The band gap of KI (rock salt) depends on the thickness of a film with (001) faces. We look for the thickness of a film with (001) faces that gives 3.890 eV, within 0.004 eV. For this we run PBE calculations in ABINIT 10.8.3. The calculations can be done only at 7.2, 10.8, 14.4 and 18 Å.

At 14.4 Å, the first run gives 3.905 eV.

Too high so far. A single run cannot show the direction. We therefore try 7.2 Å, which gives 3.974 eV.

The result moved away from the target. We therefore try 18 Å, in the other direction. The result is 3.892 eV.

This value is close enough to the target. No further runs are needed.